### Films that contain silicon and their ionisation energies: finding the one we needed

Among 10 films that contain silicon, we looked for a crystal whose ionisation energy came to 4.79 eV, to within 0.10 eV, running PBEsol in GPAW for one candidate at a time.

Earlier calculations had already given us the mean nearest-neighbour distance of all the candidates. They are listed here.

| candidate | crystal structure | film | mean nearest-neighbour distance (Å) |
|---|---|---|---|
| Si3C(100) | Pmn2_1 | 10.0 Å | 1.86 |
| Si2CN4(100) | Aea2 | 13.8 Å | 1.49 |
| ZrSiC2(10-10) | P6_3mc | 8.5 Å | 1.92 |
| Si2GeSnC2(010) | Cm | 3.4 Å | 1.93 |
| Hf3Si2O10(001) | – | 8 Å, Si at the surface | 1.82 |
| SiN2(001) | Pa-3 | 11.1 Å | 1.59 |
| SiC(10-10) | NiAs type | 4.9 Å | 1.97 |
| SiGe2Pb(11-20) | R3m | 4.2 Å | 2.47 |
| SnSiO4(100) | I-4 | 10.5 Å | 1.70 |
| CdSiTeC(11-20) | P3m1 | 3.9 Å | 2.03 |

Earlier results for films that contain silicon showed that those with a larger mean nearest-neighbour distance mostly had a lower ionisation energy. We used that to guide the choice.

First up was Hf3Si2O10(001). Its ionisation energy was 7.28 eV. That was too high, so the next crystal had a larger mean nearest-neighbour distance. It was CdSiTeC(11-20), with 2.03 Å, and it gave 5.27 eV. Since the result was above the target, we moved to a larger mean nearest-neighbour distance and took SiGe2Pb(11-20) (2.47 Å), which gave 4.71 eV. That result met the target, and we were done after three runs.